The task was to find which of 15 crystals that contain calcium had a density of 5.404 g/cm³, within 0.200 g/cm³. The density was calculated with PBEsol in SIESTA for one candidate at a time.

The table below gives the mean atomic mass of every candidate, which was known before the search.

| candidate | structure | mean atomic mass (u) |
|---|---|---|
| SrCaMn2Bi4 | P4mm | 134.19 |
| CaIn2 | P6_3/mmc | 89.91 |
| Ba4CaO5 | I4/mmm | 66.94 |
| CaC2 | P-1 | 21.37 |
| CaZn2SbN | Pmmm | 61.32 |
| CaMgSnPBr3 | Pmmm | 64.83 |
| CaLi | CsCl type | 23.51 |
| CaMoO3 | cubic perovskite | 36.80 |
| CaZnO2 | P-4m2 | 34.36 |
| CaTiO3 | I4/mcm | 27.19 |
| CaPd2P2 | I4/mmm | 62.97 |
| CaZnCd2O4 | Amm2 | 49.28 |
| Ca2LaTaO6 | C2/m | 49.60 |
| CaLi4CdSi2 | R-3m | 29.55 |
| Ca3CO | Pm-3m | 29.65 |

Earlier results showed a trend for crystals that contain calcium: those with a higher mean atomic mass mostly had a higher density. This guided which candidate was tried.

The search began with CaZnO2. Its density came out as 4.517 g/cm³.

This was too low, so a crystal with a higher mean atomic mass was chosen next: CaZnCd2O4, whose mean atomic mass was 49.28 u. It gave 5.349 g/cm³.

Since this was close enough to 5.404 g/cm³, this crystal was the one looked for and the search ended after two runs.